Using PBE in the unnamed plane-wave code, we work through 9 crystals of space group Ibam, one at a time, in search of a maximum zone-centre phonon frequency without LO shift of 316 cm⁻¹ within 10 cm⁻¹.

Previous calculations already determine the volume per atom for every candidate, which the table summarises.

\begin{tabular}{lr}
\hline
candidate & volume per atom (Å³) \\
\hline
K2TiAs2 & 32.14 \\
Lu2Ru3Si5 & 16.03 \\
K2NaGaAs2 & 28.34 \\
Lu2Fe3Si5 & 14.37 \\
K2NaAlAs2 & 27.95 \\
K2GeAs2 & 31.93 \\
NaAlHg2As2 & 25.59 \\
K2PbAs2 & 36.81 \\
K2NaInAs2 & 30.29 \\
\hline
\end{tabular}

The choice follows a trend from earlier results for crystals of space group Ibam: where the volume per atom is larger, the maximum zone-centre phonon frequency without LO shift is mostly lower.

We calculate K2NaInAs2 first and obtain 197 cm⁻¹. We continue with NaAlHg2As2, whose volume per atom is smaller at 25.59 Å³, because the last result is too low. This yields 319 cm⁻¹. With this value within the tolerance, the search has found its crystal after two runs.